We search 8 crystals that contain gallium for a minimum direct gap of 1.8 eV, allowing 0.1 eV. The minimum direct gap of each candidate is computed separately with PBEsol in Quantum ESPRESSO.

Earlier calculations give the volume per atom of each candidate:

```
candidate	volume per atom (Å³)
Ga2BAs2P (Imm2)	18.4
Al2GaInSb4 (Pmm2)	30.2
Al2Ga3Sb3As2 (Imm2)	26.2
BaGa2O4 (Cc)	15.7
Al2GaB3N6 (Cm)	8.3
Ga4As3P (P-4m2)	22.0
LiGaSe2 (I-42d)	23.0
Sc2AlGaO6 (P-6m2)	10.6
```

Candidates are chosen using a trend seen in earlier results for crystals that contain gallium. Those with a larger volume per atom mostly show a smaller minimum direct gap.

The first result, for Ga2BAs2P, is 0.5 eV. The result falls short of the target. We move to a smaller volume per atom and take Sc2AlGaO6 (10.6 Å³), which yields 3.4 eV. The straight line through the last two results reaches the target at a volume per atom of about 14.9 Å³. Next is BaGa2O4, whose volume per atom of 15.7 Å³ is nearest, and the result is 3.0 eV. The search ends without a match. From the results so far and the rule that guided the search, the wanted crystal should have a volume per atom between 15.7 Å³ and 18.4 Å³, but none of the untried candidates lies in that range. The closest result was that of BaGa2O4, at 3.0 eV.